### Selection by mean nearest-neighbour distance from crystals that contain strontium

Candidates are taken from 10 crystals that contain strontium and calculated one by one with Quantum ESPRESSO 7.5 at the PBEsol level, until one has a mean nearest-neighbour distance within 0.0500 Å of 2.0741 Å. Each candidate is listed with its known mean atomic mass.

| candidate | structure | mean atomic mass (u) |
|---|---|---|
| SrZrO3 | Amm2 | 45 |
| SrCaTe2 | R-3m | 96 |
| SrSi | Pnma | 58 |
| SrO | CsCl type | 52 |
| Sr2TiPbO6 | I4/m | 53 |
| Sr2MoPbO6 | Fm-3m | 57 |
| BaSrAsI | R3m | 107 |
| SrTi2PbO6 | Imm2 | 49 |
| SrMgZrSnO6 | I-4 | 42 |
| LiSrH3 | cubic perovskite | 20 |

The choice of the next candidate follows a trend seen in earlier results for crystals that contain strontium: a higher mean atomic mass mostly comes with a larger mean nearest-neighbour distance.

The search starts with SrO, which gives 2.6674 Å.

The result exceeds the target. The next choice, LiSrH3, has a lower mean atomic mass of 20 u and gives 2.0302 Å.

This crystal is the one that was looked for.